We seek, among 11 crystals that contain oxygen, a crystal whose effective electron mass is 0.14 mₑ, to within 0.03 mₑ. Candidates are calculated one after another with PBEsol in SIESTA 5.4.2. The calculations start from structures relaxed with another method, PBE. Earlier calculations give the minimum direct gap of every candidate. These values are collected in the following table.

```
candidate  structure  minimum direct gap (eV)
ZrGe3O8        P-4m2                     2.23
SrCaHf2O6      I-42m                     4.08
LaScO3          P3m1                     3.60
ZnCdSn2O6         R3                     1.07
BaCaSn2O6     P4/mmm                     1.25
BaCdSn2O6         R3                     1.34
Sc3InO6           Cm                     3.40
TaNbO5          P2/m                     2.52
Zn2P2O7         C2/m                     4.16
Zr3HfO8         Amm2                     4.13
Mg5ZnO6         P31m                     2.79
```

Earlier work on crystals that contain oxygen shows a common tendency. Those with the larger minimum direct gap mostly also have the larger effective electron mass. The next candidate is chosen with this in mind.

1. For Zr3HfO8, the first candidate, the calculation yields 0.80 mₑ.
2. Too high a result points to a crystal with a smaller minimum direct gap. The choice is ZrGe3O8, with 2.23 eV. It yields 0.36 mₑ.
3. The last two results define a straight line. It reaches the target at a minimum direct gap of roughly 1.28 eV, so BaCaSn2O6, at 1.25 eV, is next. Its value is 0.14 mₑ.

This lies within the tolerance. This crystal is the one that was sought.